Calculations at the PBEsol level in VASP are used here to find at which share of Se replaced by S the lattice parameter a of ZrHfSnSe6 (single layer) equals 3.627 Å, within 0.004 Å. The available settings are 0, 16.7, 66.7, 83.3 and 100 %, and runs at settings in between are not possible.

The search begins at 66.7 %, which gives 3.659 Å. As the value is above the target and the direction is not yet known, a run at 0 % follows. The result is 3.751 Å.

Next, 83.3 % is chosen as the setting nearest to 90 %, where a straight line through the last two runs meets the target. It gives 3.634 Å. Not far enough yet. Continuing in the same direction to 100 % gives 3.616 Å. The search ends without a setting that meets the tolerance. Results for the neighbouring settings 83.3 % and 100 % bracket 3.627 Å, yet both miss it. Closest is 83.3 %, with 3.634 Å, and linear interpolation places the target near 90 %.